Searching among crystals of space group I4/m for a crystal with a set effective hole mass

The task is to find, among 8 crystals of space group I4/m, one with an effective hole mass of 0.150 mₑ to within 0.030 mₑ. I run LDA in VASP 6.6.1 for one candidate after another. From earlier calculations I already have the minimum direct gap for every candidate:

```
candidate	minimum direct gap (eV)
Ca2TaSbO6	1.4
Mg2ZrSnS2O4	1.8
ZrSnPb2S2O4	1.0
Sr2HfTiO6	2.8
Ba2TaBiO6	2.5
ZrTiPb2O6	2.1
Sr2TaBiO6	2.5
Ca2TaBiO6	2.3
```

For crystals of space group I4/m, earlier results link a larger minimum direct gap to a larger effective hole mass in most cases. I pick candidates with this in mind. I start with Ca2TaBiO6, which gives 0.462 mₑ. The result is above the target. Next is ZrTiPb2O6, with a smaller minimum direct gap of 2.1 eV, which gives 0.630 mₑ. The rule of thumb fails for ZrTiPb2O6: its result is further from the target. So the minimum direct gap does not settle it, and I keep searching. Since the result is above the target, we pick Ca2TaSbO6 with its smaller minimum direct gap of 1.4 eV. That gives 0.351 mₑ. That is too high, so I take a crystal with a smaller minimum direct gap next: ZrSnPb2S2O4, whose minimum direct gap is 1.0 eV. It gives 0.170 mₑ. This crystal meets the target, and I end the search.